The question is at which biaxial strain in the (010) plane the density of ZrHfTi2N4 (Pmmm) reaches 8.075 g/cm³, within 0.020 g/cm³. I answer it with PBEsol calculations in VASP. The settings open to me are -0.8, 0, +0.8 and +1.6 %. Nothing in between can be run.

At 0 % the result is 8.268 g/cm³.
Status: the value is too high. From physics, stretching a crystal usually lowers its density. I therefore ran +1.6 % next, which returned 8.066 g/cm³.
This is close enough to the target of 8.075 g/cm³, and the search ends after two runs.
If I interpolate between the runs, 8.075 g/cm³ itself would fall at about +1.529 %.